**Determination of the biaxial strain in the (0001) plane at which NiPtTe2 (R3m) attains a given Fermi velocity**

The Fermi velocity of NiPtTe2 (R3m) is to be brought to 6.834 ×10⁵ m/s, with a tolerance of 0.010 ×10⁵ m/s, by varying the biaxial strain in the (0001) plane. All values are obtained from PBE+D3(BJ) calculations in VASP. It is assumed that runs are possible at -0.5, 0, +0.5 and +1 % and at no other settings.

At 0 %, the calculation yields 6.978 ×10⁵ m/s. A value above the target is obtained, and a second point is needed to see the trend. At -0.5 %, the result is 7.045 ×10⁵ m/s. From a linear estimate based on the last two results, the target should be reached near +1.07 %. The run is therefore made at +1 %, the closest setting available, and 6.833 ×10⁵ m/s is obtained. The target of 6.834 ×10⁵ m/s is thus met within the tolerance, and the search is complete after three runs.

In the table that follows, the runs are reproduced in the sequence in which they were carried out.

| strain (%) | mean Fermi velocity (×10⁵ m/s) |
|---|---|
| 0 | 6.978 |
| -0.5 | 7.045 |
| 1 | 6.833 |